We look for a crystal with a maximum zone-centre phonon frequency without LO shift of 208 cm⁻¹, within 10 cm⁻¹, among 10 crystals that contain tungsten. Candidates are calculated one at a time with MACE-MPA-0, using MACE 0.3.16. The table below lists the mean nearest-neighbour distance of every candidate, taken from earlier calculations.

| candidate | structure | mean nearest-neighbour distance (Å) |
|---|---|---|
| W3MoB8 | P3m1 | 1.942 |
| TaW3 | P4_2/mmc | 2.626 |
| VW2Si6 | Immm | 2.580 |
| V3WC4 | Pm-3m | 2.111 |
| Hf2WMoSi8 | C222 | 2.593 |
| Al4Ni2W3 | C222 | 2.553 |
| AlW7 | Cmmm | 2.712 |
| NbW4 | Fmmm | 2.747 |
| CuW | CsCl type | 2.613 |
| WMoGeC | P3m1 | 2.313 |

For crystals that contain tungsten, earlier results indicate that the maximum zone-centre phonon frequency without LO shift is mostly lower where the mean nearest-neighbour distance is larger. The choice of candidates follows this trend.

The first candidate is TaW3, and its maximum zone-centre phonon frequency without LO shift comes out at 177 cm⁻¹. Since the value is too low, the next choice is VW2Si6, with a smaller mean nearest-neighbour distance of 2.580 Å. The result is 391 cm⁻¹. Since the value is too high, the next choice is CuW, with a larger mean nearest-neighbour distance of 2.613 Å. The result is 206 cm⁻¹. This crystal meets the requirement, and the search ends here.